Task: find which of 11 crystals of space group Fmm2 has a volume per atom of 18.04 Å³, within 0.80 Å³. Volume per atom calculated one candidate at a time with PBE in the unnamed plane-wave code. Listed below: candidates and mean atomic mass (known beforehand).

```
candidate  mean atomic mass (u)
NiO                        37.3
SiC                        20.0
PbSe                      143.1
Al6W                       49.4
Ga3O2                      48.2
GeSb2Te4                  118.1
YAl7N8                     24.4
RuSi6                      38.5
Rh3Os5                    157.5
Ir4W                      190.5
Zn3S2                      52.1
```

The choice of candidates relies on earlier results for crystals of space group Fmm2, in which a higher mean atomic mass has mostly come with a larger volume per atom. Start with GeSb2Te4: 34.16 Å³. Above target, so lower mean atomic mass next: Ga3O2, mean atomic mass 48.2 u, gives 16.16 Å³. Linear estimate: mean atomic mass about 55.5 u. Closest remaining candidate Zn3S2 (52.1 u): 20.23 Å³. Too high, so the search moves to a lower mean atomic mass. Al6W, with 49.4 u, gives 17.92 Å³. That meets the target of 18.04 Å³, so this crystal is the one looked for. Stopped after four runs.